For Te (P3_121), the biaxial strain in the (0001) plane is sought at which the strain normal to the plane comes to -0.268 %, with a tolerance of 0.060 %. Each run uses PBE as implemented in VASP 6.6.1. The available runs are restricted to the settings -1, -0.5, +0.5 and +1 %.

The initial run is made at +1 % and gives -0.576 %. It is known that a crystal that is stretched in a plane usually gets thinner across it. With the present value too low, the appropriate next setting is +0.5 %, and it gives -0.264 %. The result agrees with the target of -0.268 % within the tolerance, so no further run is needed. An interpolation between the runs gives about +0.506 % for exactly -0.268 %.